The aim is to find the biaxial strain in the (001) plane that gives SiGeO4 (Cc) a band gap of 4.184 eV, to within 0.005 eV. We run calculations with PBE in GPAW to find it. The runs are limited to -1.6, -0.8, 0, +0.8 and +1.6 %.

We begin with a run at 0 %. It gives 4.159 eV. The value is too low. With only one run, we do not know which direction helps. We try -0.8 % next and get 4.182 eV. That is close enough to the target of 4.184 eV. The search stops here.